Finding the share of Ag replaced by Cu that gives CdAg2I4 (I-42m) the wanted mean nearest-neighbour distance

At what share of Ag replaced by Cu does the mean nearest-neighbour distance of CdAg2I4 (I-42m) come to 2.83 Å (within 0.01 Å)? To find out, we ran GFN1-xTB calculations in tblite 0.8.0. The available settings are 0, 25, 50, 75 and 100 %, and no others can be run.

The first run, at 100 %, gives 2.70 Å.

The first run already used the setting at one end of the range, and the result came out too low. That leaves only the settings on one side, so the next run uses 75 %, which gives 2.71 Å.

We are closer but not yet there, so the next run goes further, to 50 %. It gives 2.72 Å.

Right direction, but still short of the target. We continue to 0 % and get 2.83 Å.

This falls inside the tolerance, so the search is finished.